## Finding the wanted lattice parameter a among crystals of the NiAs type

The question is which of 9 crystals of the NiAs type has a lattice parameter a of 4.33 Å, within 0.05 Å. I calculate the lattice parameter a with PBEsol in GPAW 26.7.0, one candidate at a time. I start from the known mean atomic mass of the candidates, listed here.

| candidate | mean atomic mass (u) |
|---|---|
| YS | 60.5 |
| BiSb | 165.4 |
| InBi | 161.9 |
| FeSi | 42.0 |
| LiAu | 102.0 |
| ScSe | 62.0 |
| VP | 41.0 |
| PdBi | 157.7 |
| TiN | 30.9 |

Among crystals of the NiAs type, a higher mean atomic mass mostly goes with a larger lattice parameter a, according to earlier results. That guides which candidate I try.

My first calculation is for InBi and gives 4.16 Å. Too low, so I move to a higher mean atomic mass. BiSb has 165.4 u and comes out at 4.34 Å. This lies within the tolerance, so the search ends with this crystal after two runs.